Locating a crystal with a set longitudinal speed of sound among crystals of space group R3 that contain oxygen

This report covers a search among 11 crystals of space group R3 that contain oxygen for a longitudinal speed of sound of 7.015 km/s within 0.100 km/s. Each candidate is calculated separately with LDA in VASP 6.6.1.

For each candidate, the volume per atom from earlier calculations is as follows.

```
candidate	volume per atom (Å³)
ScAl2GaO6	9.35
MgZnSi2O6	8.71
ScAlBi2O6	11.90
ScGaIn2O6	11.38
YSc2InO6	12.13
Na2TaNbO6	11.53
SnPbBi2O6	15.08
AlIn3O6	11.27
MgHf2ZnO6	11.06
MgZnSn2O6	11.07
MgZnGe2O6	9.58
```

Guiding rule, from earlier results for crystals of space group R3 that contain oxygen: the volume per atom and the longitudinal speed of sound mostly move in opposite directions, so a larger volume per atom points to a lower longitudinal speed of sound.

The first candidate is MgZnSi2O6. Its longitudinal speed of sound comes out as 8.904 km/s. Too high. Moving to a larger volume per atom, MgHf2ZnO6 (11.06 Å³) is calculated and yields 5.744 km/s. By a linear estimate the target corresponds to a volume per atom of about 10.11 Å³. The nearest remaining candidate, MgZnGe2O6 (9.58 Å³), gives 7.409 km/s. Search closed without a match. From the results so far and the rule guiding the search, the wanted crystal should have a volume per atom between 9.58 Å³ and 11.06 Å³, yet none of the untried candidates falls in that range. The closest result was that of MgZnGe2O6, at 7.409 km/s.